Calculations with GFN1-xTB in tblite are used to find the biaxial strain in the (0001) plane at which the strain normal to the plane of AlGa4As4P (R3m) comes to -1.1 %, within 0.1 %. Calculations can be run only at the settings -2, -1, +1 and +2 %, so the answer has to be taken from among these values.

Starting at -1 %, the calculation gives 0.6 %. Here the value is too high, and a crystal that is stretched in a plane usually gets thinner across it. This points to +1 % as the next setting, which yields -0.6 %.

Following a straight line through the last two runs, the target lies near +1.8 %. The next run uses +2 %, the nearest setting, and gives -1.1 %. The result lies within the tolerance, and the search stops here.

The runs described so far are gathered below, listed in the order in which they were performed.

| strain (%) | normal strain (%) |
|---|---|
| -1 | 0.6 |
| 1 | -0.6 |
| 2 | -1.1 |